The task was to find which of 13 crystals of three elements had a maximum zone-centre phonon frequency without LO shift of 394.46 cm⁻¹, within 20.00 cm⁻¹. The maximum zone-centre phonon frequency without LO shift was calculated with PBEsol in VASP 6.6.1 for one candidate at a time.

Earlier calculations had given the mean nearest-neighbour distance for every candidate. The values were as follows.

| candidate | mean nearest-neighbour distance (Å) |
|---|---|
| NiCu2Hg (P4/mmm) | 2.633 |
| FePtB2 (Pmc2_1) | 1.983 |
| HfPN3 (Amm2) | 1.729 |
| Li3Cl2F (I4/mmm) | 2.110 |
| CoPtSi (half-Heusler) | 2.395 |
| K2AuSb (Cmcm) | 3.089 |
| LiIn2Ru (Heusler) | 2.783 |
| CaMgO2 (R-3m) | 2.219 |
| Ga4Sb3P (P-43m) | 2.503 |
| LaCuSe2 (R-3m) | 2.415 |
| SiSnS4 (I-4) | 2.179 |
| BaTiO3 (R-3) | 2.046 |
| Mn2CoAu (P4/mmm) | 2.550 |

Among crystals of three elements, earlier results indicated that the maximum zone-centre phonon frequency without LO shift was mostly lower where the mean nearest-neighbour distance was larger. The search was guided by this. We started with Mn2CoAu, which gave 277.52 cm⁻¹. That was too low, so a crystal with a smaller mean nearest-neighbour distance came next: CoPtSi, whose mean nearest-neighbour distance was 2.395 Å. It gave 391.01 cm⁻¹. That result matched 394.46 cm⁻¹ within the tolerance, so the search stopped after two runs.